For CdTiO3 (R-3) we seek the biaxial strain in the (0001) plane that brings its strain normal to the plane to 2.2 %, allowing a tolerance of 0.2 %. The calculations are run with PBEsol in VASP. We are restricted to the settings -2, -1, +1 and +2 %, since runs are possible at these and at no others.

A first calculation at +2 % yields -2.0 %. Our value is too low at this stage. Since a crystal that is stretched in a plane usually gets thinner across it, the next setting to try is -1 %, and it gives 1.0 %. A straight line through the last two runs reaches the target at about -2.2 %. The nearest available setting is -2 %, which gives 2.1 %. That result is close enough to the target of 2.2 %, and the search ends after three runs.